## Finding the biaxial strain in the (001) plane that gives TiVO4 (I-4m2) a chosen mean nearest-neighbour distance

Here the biaxial strain in the (001) plane serves as the setting to be tuned. The goal is a mean nearest-neighbour distance of 1.946 Å for TiVO4 (I-4m2), within 0.001 Å, as calculated with PBE in VASP 6.6.1. Runs could be carried out at 0, +1.2, +2.4 and +3.6 % and at no other setting.

A first calculation is made at 0 %. It yields 1.929 Å.

The value obtained so far was too low. It is known that stretching a crystal usually moves its atoms apart. The next run therefore used +1.2 %, on the side this points to. It gave 1.942 Å.

A larger step in the same direction is needed. The run at +2.4 % gives 1.946 Å.

This result lies within the tolerance, so the search ends here.